**Search over share of Ag replaced by Cu for a prescribed density of CdAg2I4 (I-42m)**

To identify the share of Ag replaced by Cu giving a density of 5.15 g/cm³ (tolerance 0.01 g/cm³) for CdAg2I4 (I-42m), we performed r2SCAN calculations in VASP at several settings. Runs are available at 0, 25, 50, 75 and 100 % and at no other settings.

A calculation at 25 % gives a value of 5.20 g/cm³. The value is too high. A further run at 75 % was needed to determine the direction of the trend, and gives 5.30 g/cm³. This moves away from the target. Going in the opposite direction to 0 % yields 5.15 g/cm³. This meets the target within the tolerance, and the search is therefore complete.